Target minimum direct gap for WMoSe4 (single layer): search over biaxial strain in its plane

For WMoSe4 (single layer), the biaxial strain in its plane giving a minimum direct gap of 1.30 eV within 0.02 eV is located by calculations with revTPSS in VASP 6.6.1. Prior to these calculations, the structures were relaxed with PBE. Runs can be performed at 0, +1, +2 and +4 %, and at no other setting.

Starting at 0 %, the calculation returns 1.48 eV. The first run used the extreme setting at one end of the available range, and its value was already too high. Only settings on one side of it could therefore bring the value down, and the next run used +2 %, which gave 1.29 eV. The deviation from the target is within the tolerance. The search therefore ends. An interpolation between runs places exactly 1.30 eV at about +1.89 %.